Search among 10 crystals of two elements for a maximum zone-centre phonon frequency without LO shift of 602 cm⁻¹, tolerance 9 cm⁻¹. Method: PBEsol in VASP, one candidate per run.

The table lists the volume per atom for each candidate, from earlier calculations.

```
candidate             volume per atom (Å³)
Cu2Pt (Immm)                         12.72
In2Bi (antifluorite)                 33.33
Li3Y (Fm-3m)                         22.65
CuRu (P4/mmm)                        12.58
SiO2 (fluorite)                       7.83
CaMg2 (P6_3/mmc)                     27.61
NiAs2 (fluorite)                     16.11
VN (rock salt)                        8.47
CuRh (CsCl type)                     12.59
CuIr (P4/mmm)                        12.91
```

Earlier results on crystals of two elements are used here. In that group, the maximum zone-centre phonon frequency without LO shift is mostly lower where the volume per atom is larger. First candidate: Cu2Pt. Its maximum zone-centre phonon frequency without LO shift is 220 cm⁻¹. The value falls short. A crystal with a smaller volume per atom should help. SiO2, at 7.83 Å³, gives 608 cm⁻¹. This is the crystal that was looked for. The search ends after two runs.